## The density of Nb2VN3 (P-6m2) as a function of the biaxial strain in the (0001) plane

This section asks which biaxial strain in the (0001) plane gives Nb2VN3 (P-6m2) a density of 7.31 g/cm³, within 0.02 g/cm³. Each run is an r2SCAN calculation in VASP 6.6.1. Runs can be carried out at 0, +1.2, +2.4 and +3.6 % but not in between or beyond these settings.

The search begins at 0 %, with a result of 7.61 g/cm³.

It is well established that stretching a crystal usually lowers its density. With the current value too high, the sensible next choice is +2.4 %, and it yields 7.31 g/cm³.

This meets the tolerance, and the search ends here, having taken two runs in total.